## The density as a selection criterion for crystals of space group Amm2

Target: a density of 5.49 g/cm³, within 0.20 g/cm³, among 8 crystals of space group Amm2. Method: PBEsol in Quantum ESPRESSO, one candidate per run.

For every candidate, the mean atomic mass is known in advance:

```
candidate,mean atomic mass (u)
Y3Sc6GaN10,37.3
PbTiO3,60.6
ZnBe3O4,19.6
NaNbO3,32.8
GePb4C3,117.2
ZrW2MoN2,97.1
Ta3VS10,65.3
TiNbSi4,42.2
```

Earlier results for crystals of space group Amm2 show that those with a higher mean atomic mass mostly have a higher density. This guides the choice of the next candidate. Candidate 1 is PbTiO3, giving 8.19 g/cm³. The result lies above the target, which points to a lower mean atomic mass. The next candidate is NaNbO3, with 32.8 u, and it gives 4.39 g/cm³. A linear estimate from the last two results places the target near a mean atomic mass of 40.8 u. The closest remaining candidate is TiNbSi4, with 42.2 u, which yields 4.91 g/cm³. The search is concluded at this step. Given the rule that guided it and the values obtained, the mean atomic mass sought lies between 42.2 u and 60.6 u. Among the candidates that have not been tried, there is none in this range. For comparison, the closest result was that of TiNbSi4, at 4.91 g/cm³, after three runs in total.